This part of the data set asks which of 9 crystals of two elements has an elastic constant C11 of 258.89 GPa, within 20.00 GPa. The elastic constant C11 is calculated for one candidate at a time with r2SCAN+rVV10 in VASP 6.6.1. Listed below is the formation energy for each candidate, known from calculations carried out earlier.

| candidate | structure | formation energy (eV/atom) |
|---|---|---|
| CdS | rock salt | -0.7713 |
| InSb | wurtzite | -0.1922 |
| BN | R3m | -1.4524 |
| InN | zinc blende | -0.1661 |
| CdS | zinc blende | -0.8105 |
| HfN | rock salt | -2.0702 |
| WS2 | P6_3/mmc | -0.9708 |
| GaSb | zinc blende | -0.1995 |
| HgS | zinc blende | -0.2258 |

Within crystals of two elements, previous results show an opposite trend between the two properties: as the formation energy increases, the elastic constant C11 mostly decreases. The next candidate is chosen with this in mind.

1. The search begins with InN, which gives 178.89 GPa.
2. The last result is too low, so a crystal with a lower formation energy is next: HgS, whose formation energy is -0.2258 eV/atom. It gives 70.35 GPa.
3. Against the rule of thumb, the result moved away from the target with HgS. The formation energy does not account for everything, so the search goes on. To bring the result up, the search picks a crystal with a lower formation energy: CdS (zinc blende) (-0.8105 eV/atom). It gives 74.41 GPa.
4. That is below the target. The next candidate therefore has a lower formation energy: WS2, at -0.9708 eV/atom, which gives 259.41 GPa.

It matches the target of 258.89 GPa, so the search ends here.